### Screening of crystals of space group P3m1 that contain carbon by band gap

The aim is to identify which of 11 crystals of space group P3m1 that contain carbon has a band gap of 1.79 eV within 0.07 eV. Candidates are calculated one after another with HSE06 in VASP. The crystal structures used here had been relaxed beforehand with PBE. For all candidates, the mean atomic mass is available in advance, as listed below.

| candidate | mean atomic mass (u) |
|---|---|
| SnGeSiC | 57.86 |
| TiWCN | 64.43 |
| Si3SnC4 | 31.38 |
| Si3Pb2C5 | 55.87 |
| Zr3Si5C8 | 31.89 |
| HfSi3C4 | 38.85 |
| HfSi5C6 | 32.58 |
| TiSi5C6 | 21.70 |
| TiSi2C3 | 23.34 |
| ZrSi5C6 | 25.31 |
| BaCd2TeC | 100.35 |

The choice of candidates is guided by earlier results for crystals of space group P3m1 that contain carbon, in which a higher mean atomic mass mostly goes with a smaller band gap.

The search starts with BaCd2TeC, which gives 0.58 eV.

A lower mean atomic mass is sought in the next candidate because the last result lies below the target. This leads to SnGeSiC, with 57.86 u, which gives 0.00 eV.

The calculation of SnGeSiC does not follow the rule of thumb, as the result moved away from the target. Other factors besides the mean atomic mass are thus involved, and the search continues. A lower mean atomic mass is sought in the next candidate because the last result lies below the target. This leads to TiSi5C6, with 21.70 u, which gives 1.76 eV.

With this result inside the tolerance, the crystal is identified as the one sought, after three runs.